For Al4SbAsP2 (Pmm2), I searched for the strain along [010] under uniaxial stress that gives a mean nearest-neighbour distance of 2.4274 Å within 0.0010 Å, using r2SCAN in VASP. There are no runs outside -2, -1, 0, +1 and +2 %, so intermediate settings cannot be checked.

I began at 0 % and got 2.4362 Å. The value so far is too high. Since stretching a crystal usually moves its atoms apart, the next setting to try is −2 %, which gives 2.4254 Å. Between −2 % and 0 % the value crosses the target, so −1 % comes next. It gives 2.4309 Å. Neither −2 % nor −1 % gets within the tolerance, although the two are neighbours and their results enclose 2.4274 Å. Closest: −2 % (2.4254 Å). If the value varied linearly between them, the target would be reached at about −1.6 %.

All runs described above, in the order they were made:

| strain (%) | mean nearest-neighbour distance (Å) |
|---|---|
| 0 | 2.4362 |
| −2 | 2.4254 |
| −1 | 2.4309 |